The question was which of 13 crystals of space group I4mm would give a formation energy of -1.66 eV/atom, with a tolerance of 0.09 eV/atom. Candidates were calculated one after the other with PBEsol in VASP.

We started from the mean nearest-neighbour distance of the candidates, which earlier calculations had already provided, as given below.

| candidate | mean nearest-neighbour distance (Å) |
|---|---|
| Ti2CrC2N | 2.0705 |
| HfGeN2O | 1.8915 |
| Ta2V2Si4As3P | 2.5291 |
| HfVCd | 2.8588 |
| Sc3GaInN5 | 2.1672 |
| Y2Sc4GaN7 | 2.1701 |
| CaMnCdO4 | 1.9723 |
| GdMnInO4 | 2.0729 |
| CaCr2AsP | 2.4553 |
| TaVSe5 | 2.3335 |
| CaYGaO4 | 2.0139 |
| In6BAs2P5 | 2.4757 |
| AlGaInN3 | 2.0005 |

Previous results for crystals of space group I4mm pointed to a higher formation energy in those with a larger mean nearest-neighbour distance, and this served as the guide for the search.

First, HfVCd was calculated, giving a formation energy of 0.17 eV/atom. That was too high, so a crystal with a smaller mean nearest-neighbour distance came next: TaVSe5, whose mean nearest-neighbour distance was 2.3335 Å. It gave -0.17 eV/atom. The result was above the target, and we moved to a smaller mean nearest-neighbour distance with CaMnCdO4 (1.9723 Å), which gave -1.94 eV/atom. A linear estimate from the last two results placed the target near a mean nearest-neighbour distance of 2.0294 Å. The closest remaining candidate was CaYGaO4 (2.0139 Å), which gave -2.84 eV/atom. CaYGaO4 did not follow the rule of thumb, and its result ended further from the target. The mean nearest-neighbour distance therefore did not fully decide the outcome, and we carried on. Since the value was too low, the next candidate had a larger mean nearest-neighbour distance. This was Y2Sc4GaN7, with a mean nearest-neighbour distance of 2.1701 Å, and it gave -1.67 eV/atom. This crystal met the requirement, and no further candidates were checked.